**Finding the pressure that gives H5C9SClO (P-1) a chosen lattice parameter a**

At what pressure does H5C9SClO (P-1) reach a lattice parameter a of 3.86 Å, to within 0.01 Å? Calculations with PET-MAD-S 1.6+D3(BJ) in UPET 0.3.1 answer this. The set of possible runs is fixed: 0, 0.5, 1 and 2 GPa.

The search begins with a run at 2 GPa, giving 3.61 Å. As pressure usually shortens the lattice parameters, and the result so far is too low, 0.5 GPa is tried next. It yields 3.77 Å.

Drawing a straight line through the last two results puts the target at roughly -0.34 GPa. We therefore run at 0 GPa, the closest setting available, and get 3.86 Å. That is within the tolerance, and the search is complete.